Using HISS in the unnamed plane-wave code, we calculate the Young's modulus of one candidate after another from 9 crystals that contain germanium until one comes within 6.0 GPa of 324.0 GPa.

For each candidate, the volume per atom is already known from previous calculations. These values are collected below.

```
candidate,structure,volume per atom (Å³)
Ti2NiPtGe2,P-4m2,15.86
SiGeSn2O8,I-4m2,10.71
NiGe2,fluorite,14.97
TiMnIrGe,F-43m,13.11
CaGeO3,cubic perovskite,10.21
ZrMnIrGe,F-43m,14.72
SrCaGe2O6,Pmma,10.48
TiPtGe,half-Heusler,17.18
HfMnIrGe,F-43m,14.53
```

The choice is guided by earlier results for crystals that contain germanium, in which those with a larger volume per atom mostly have a lower Young's modulus.

First, Ti2NiPtGe2 is calculated, giving 222.7 GPa.

As the result lies below the target, the next choice is TiMnIrGe, with a smaller volume per atom of 13.11 Å³. It gives 379.9 GPa.

From the last two results, a straight line suggests a volume per atom of about 14.09 Å³. The remaining candidate closest to this is HfMnIrGe (14.53 Å³), giving 321.6 GPa.

This crystal meets the requirement, and the search is complete.